Here is the question. At which thickness of a film with (11-20) faces does the density of states near the Fermi level of CoPdO2 (R-3m) reach 0.875 states/eV per atom, within 0.020 states/eV per atom? We answer it with PBEsol calculations in Quantum ESPRESSO. There are runs at 4.2, 5.6, 7 and 8.4 Å. Those are the only settings we can use.

First try: 5.6 Å. That gives 0.697 states/eV per atom. The value is below the target. We do not yet know the direction, so the next run is at 4.2 Å. That gives 0.867 states/eV per atom. That result falls inside the tolerance. The search ends here, with two runs in total.